Among 11 crystals of space group Imm2 that contain nitrogen, we look for one with a mean nearest-neighbour distance of 1.806 Å, within 0.020 Å. We calculate candidates one by one with PBE in VASP. Our starting point is the mean atomic mass of each candidate, listed below.

| candidate | mean atomic mass (u) |
|---|---|
| Al2GaP2N | 33.27 |
| Ga3In2As3N2 | 69.16 |
| Hf2Ti2WN5 | 70.66 |
| Hf2Ti3C2N3 | 56.66 |
| Ge2N2O | 37.85 |
| HfTiCrN3 | 53.40 |
| Al2GaAs2N | 47.92 |
| BaSi6N8 | 27.86 |
| ZrHfNb2WN5 | 70.94 |
| YScAl3N5 | 28.48 |
| Al2GaSb2N | 63.54 |

Among crystals of space group Imm2 that contain nitrogen, a higher mean atomic mass mostly goes with a larger mean nearest-neighbour distance, according to earlier results. This guides our next pick.

The first candidate is Al2GaP2N. It gives 2.086 Å.

The value is too high. Next comes BaSi6N8, whose mean atomic mass of 27.86 u is lower, and it gives 1.796 Å.

The result lies within the tolerance of the target, which makes this the crystal we seek.